# Screening crystals that contain indium by formation energy

Among 12 crystals that contain indium, one with a formation energy of -0.174 eV/atom (tolerance 0.040 eV/atom) is sought. Each candidate is calculated separately, PBEsol in Quantum ESPRESSO.

Each candidate's volume per atom is already known from earlier calculations, as listed below.

| candidate | structure | volume per atom (Å³) |
|---|---|---|
| NbInO4 | P-4m2 | 11.1 |
| AlIn4Sb2As3 | Cm | 29.4 |
| InTl2Br3 | Cmmm | 29.7 |
| Ga2InSbP2 | P3m1 | 24.4 |
| GaInSb2 | Pmn2_1 | 31.4 |
| ScAl2InN4 | Imma | 10.1 |
| ZnInPS | R3m | 22.5 |
| Ga2In2AsN3 | Pmm2 | 15.7 |
| Sr3Zr3In2N2 | P-4m2 | 21.8 |
| Al3In5Sb6P2 | Pm | 29.9 |
| AlIn3Sb2As2 | Fmm2 | 29.8 |
| Ga3InSb4 | P-43m | 29.9 |

Among crystals that contain indium, a larger volume per atom has mostly gone with a higher formation energy in earlier results. The search uses this to pick candidates.

Sr3Zr3In2N2 is calculated first and gives -0.611 eV/atom.

To bring the value up, AlIn4Sb2As3 is chosen for its larger volume per atom (29.4 Å³). Result: -0.158 eV/atom.

This crystal meets the target within the tolerance. The search stops here.